# The effective electron mass of crystals that contain germanium: finding a suitable crystal

Our task is to find, among 11 crystals that contain germanium, a crystal whose effective electron mass equals 0.788 mₑ within 0.030 mₑ. Calculations with PBE in FLEUR MaX-R8.1 are carried out for one candidate at a time. It should be mentioned that the crystal structures had been relaxed with rev-vdW-DF2 before these values were calculated.

For each candidate, the minimum direct gap has already been calculated. The table gives these values.

\begin{tabular}{lr}
\hline
candidate & minimum direct gap (eV) \\
\hline
GeBi3SbS7 (P3m1) & 0.55 \\
Sc2Ge2Se5 (P-3m1) & 0.77 \\
GeBi3SbTe7 (P3m1) & 0.34 \\
GePbO2 (P4mm) & 1.89 \\
Y2Ge2Te5 (P-3m1) & 0.94 \\
GeSnO2 (P4mm) & 1.92 \\
GePbO2 (P4/nmm) & 1.67 \\
Ge3SnI8 (P-6m2) & 1.94 \\
Sc2Ge2S5 (P-3m1) & 0.92 \\
GeC (P6\_3/mmc) & 0.58 \\
Ge3SnBr8 (P-6m2) & 2.22 \\
\hline
\end{tabular}

The choice is guided by a tendency seen in earlier results for crystals that contain germanium: a larger minimum direct gap mostly goes with a larger effective electron mass.

The first candidate is GeC. Its effective electron mass comes out as 0.116 mₑ. The result falls short of the target. We therefore turn to Ge3SnBr8, whose minimum direct gap is larger at 2.22 eV, and obtain 1.110 mₑ. Joining the last two results by a straight line, we expect the target at a minimum direct gap of roughly 1.69 eV. Among the candidates left, GePbO2 (P4/nmm) (1.67 eV) is nearest, and its result is 0.329 mₑ. From a linear estimate based on the last two results, the target should lie at a minimum direct gap of about 1.99 eV. The nearest candidate left is Ge3SnI8 (1.94 eV), which gives 0.778 mₑ. The calculation for Ge3SnI8 gives 0.778 mₑ, within the tolerance of the target, and the search is complete after four runs.